The question here is at which pressure the volume per atom of Co2Si (P6_3/mmc) reaches 10.73 Å³, within 0.03 Å³. I answered it with GFN1-xTB calculations in tblite. The calculations can only be done at 0, 4, 8 and 16 GPa.

The first calculation is at 0 GPa. The result is 10.92 Å³. So far the result is too high. Since pressure lowers the volume per atom, the next setting should be 8 GPa. The run with 8 GPa gives 10.56 Å³. The last two runs define a straight line. This line reaches the target at roughly 4.2 GPa. The run at the nearest setting, 4 GPa, gives 10.73 Å³. This result is within the tolerance of the target. The search ends here.